What share of O replaced by Se puts the gap between filled and empty levels of SiO2 (Ibam) at 4.265 eV? Within 0.010 eV is good enough. We try settings one by one with PBEsol in GPAW. Before these runs, the structures had already been relaxed, using HSE06. The choices are 0, 2.08, 4.17 and 8.33 %. Those are the only settings we can run.

The first run is at 8.33 %, and it gives 4.023 eV. Too low at the extreme setting. So we can drop that end and look only the other way. 2.08 % is next. The result is 4.287 eV. We know it's between 2.08 % and 8.33 %. Try 4.17 %. That gives 4.260 eV. That is within the tolerance. We stop here. Interpolated between the runs, the setting for exactly 4.265 eV is about 3.78 %.